Among 12 crystals of four elements, the aim is one with a maximum zone-centre phonon frequency without LO shift of 320 cm⁻¹, within 20 cm⁻¹. Candidates are calculated one after another with rVV10 in the unnamed code. The candidates and their known mean atomic masses are as follows.

| candidate | mean atomic mass (u) |
|---|---|
| SiSnPbC (R3m) | 91.5 |
| Zn2SiGeSe6 (R3) | 70.5 |
| ZrHf2Se4S2 (Cm) | 92.0 |
| SnBiSbTe4 (R3m) | 137.1 |
| La2SeCl2F2 (R-3m) | 66.5 |
| Sb4Te4SeS (P2/m) | 110.8 |
| GaB3As2N2 (Pmm2) | 35.0 |
| Ba2NbBiO6 (Pmm2) | 67.3 |
| In3GeSbSe7 (P3m1) | 91.0 |
| Pb4Te2SeS (Pm) | 149.4 |
| PbSb2Te2S2 (R-3m) | 110.0 |
| AgBP2S6 (C2) | 37.3 |

The choice of candidates rests on earlier results for crystals of four elements: those with a higher mean atomic mass mostly have a lower maximum zone-centre phonon frequency without LO shift. The first candidate is Pb4Te2SeS, with a maximum zone-centre phonon frequency without LO shift of 180 cm⁻¹. The value is too low, so a lower mean atomic mass is needed. SnBiSbTe4, at 137.1 u, gives 148 cm⁻¹. Contrary to expectation from mean atomic mass, the result for SnBiSbTe4 lies further from the target. The search continues with another candidate. Since the value is too low, the next choice is Sb4Te4SeS, whose mean atomic mass is lower at 110.8 u. The result is 171 cm⁻¹. Since the value is too low, the next choice is ZrHf2Se4S2, whose mean atomic mass is lower at 92.0 u. The result is 285 cm⁻¹. The linear estimate from the last two results is a mean atomic mass of about 86.2 u. The closest remaining candidate is In3GeSbSe7, at 91.0 u, giving 193 cm⁻¹. Against the rule of thumb, In3GeSbSe7 moved the value away from the target. The mean atomic mass evidently does not decide alone. I continued from there. Since the value is too low, the next choice is Zn2SiGeSe6, whose mean atomic mass is lower at 70.5 u. The result is 319 cm⁻¹. This is the crystal I was looking for, so the search ends here.